## Finding the right share of Ni replaced by Ag for a chosen entropy at 298 K in MgNiSb (half-Heusler)

We look for the share of Ni replaced by Ag that gives MgNiSb (half-Heusler) an entropy at 298 K of 39.3 J/(K·mol of atoms), within 0.4 J/(K·mol of atoms). Each run is a PBEsol calculation in VASP. Runs were possible at a fixed set of settings only. These were 0, 25, 50, 75 and 100 %.

We start at 0 %. The result is 31.6 J/(K·mol of atoms).
A value that is too low at an end of the range leaves just one direction to go. So the search moves to 50 %. This run gives 34.6 J/(K·mol of atoms).
That step went the right way but not far enough. So we go on to 75 %. It gives 36.6 J/(K·mol of atoms).
The value moved toward the target but stopped short. The next run, at 100 %, gives 39.4 J/(K·mol of atoms).
The target is reached, and the search ends after four runs.
Exactly 39.3 J/(K·mol of atoms) would lie near 99.1 %, if we interpolate between the runs.